Question: at which biaxial strain in the (0001) plane does the volume per atom of TiSiC2 (P3m1) reach 11.92 Å³, within 0.02 Å³? Answered with PBEsol calculations in GPAW. Only the settings -1, 0, +1 and +2 % are open for runs.

At +1 % the calculation gives 11.76 Å³.

The value so far is too low. Since stretching a crystal usually gives it more volume, the next setting is +2 %, which gives 11.91 Å³. That is near enough to 11.92 Å³, so the search ends after two runs.